The aim is to find the biaxial strain in the (001) plane at which BaSrTi2O6 (P4mm) has a minimum direct gap of 2.26 eV, within 0.02 eV. Each run is a PBEsol calculation in Quantum ESPRESSO. Only the settings -1.5, 0, +1.5 and +3 % are available for runs.

The search begins at +3 %, which gives 1.95 eV. Because the first run sat at the edge of the range and its value was too low, the search can only move in one direction. 0 % is next and yields 2.25 eV. This matches the target within tolerance. Two runs in total.